### Adjusting the strain along [100] under uniaxial stress to set the transverse strain of Pt3Ru5 (Pmm2)

This search aims to find the strain along [100] under uniaxial stress at which Pt3Ru5 (Pmm2) attains a transverse strain of 0.5 %, to within 0.1 %, using PET-OMAD-S calculations in UPET. Only the settings -2, -1, +1 and +2 % were available for the calculations, and any answer must be drawn from them.

We begin at +1 %, which yields -0.3 %. The value so far was too low. Because a crystal that is stretched in one direction usually shrinks across it, the next run used -1 %, which gave 0.3 %. A linear estimate from the last two runs points to about -1.7 %, so we run at -2 %, the closest available setting, and obtain 0.6 %. This lies within the tolerance, so the search ends here.

For reference, the runs discussed so far are gathered below in the sequence in which they were performed.

\begin{tabular}{lr}
\hline
strain (\%) & transverse strain (\%) \\
\hline
1 & -0.3 \\
-1 & 0.3 \\
-2 & 0.6 \\
\hline
\end{tabular}